The task is to find which of 11 crystals that contain copper has a Debye temperature of 436 K, within 10 K. The Debye temperature is calculated for one candidate at a time with SevenNet-l3i5 in SevenNet. Each candidate's mean atomic mass is available in advance and appears in the table below.

| candidate | structure | mean atomic mass (u) |
|---|---|---|
| ZnCuO2 | P4/mmm | 40.2 |
| CuAgHgI4 | P222 | 125.7 |
| Cu7Au | P-6m2 | 80.2 |
| In2CuSn2 | C2/c | 106.1 |
| Al4CoNi2Cu | Pmmm | 43.5 |
| ZnCuO2 | P3m1 | 40.2 |
| CuIr | P4/mmm | 127.9 |
| ZnGa2In2CuO8 | Pm | 44.7 |
| TaCo2Cu | P4/mmm | 90.6 |
| ZnCuO2 | I4_1/amd | 40.2 |
| Cu2AgGe | Pm | 76.9 |

The choice of candidate follows a trend from earlier results for crystals that contain copper: where the mean atomic mass is higher, the Debye temperature is mostly lower.

Calculation of CuAgHgI4 comes first and gives 102 K. The result lies below the target. Next is ZnCuO2 (P4/mmm), whose mean atomic mass of 40.2 u is lower, and the calculation gives 438 K. The value meets the target 436 K within the tolerance, so this crystal is the result of the search.